The question is at which biaxial strain in the (100) plane the volume per atom of Li2TaNbO6 (C2) reaches 12.278 Å³, within 0.050 Å³. We answer it with PBEsol calculations in VASP 6.6.1. Only -1, 0, +1 and +2 % are possible settings for a run here.

We start at 0 % and get 11.911 Å³.

The value so far is too low. Since stretching a crystal usually gives it more volume, the next setting to try is +1 %, and it gives 12.143 Å³.

Fit a straight line to the last two results and the target lands at roughly +1.6 %. At +2 %, the nearest setting, we get 12.384 Å³.

+1 % and +2 % are neighbouring settings, and the target of 12.278 Å³ lies between their results. Neither result is within the tolerance, though. The closer one is +2 %, at 12.384 Å³. A straight line between the two results reaches 12.278 Å³ at about +1.6 %.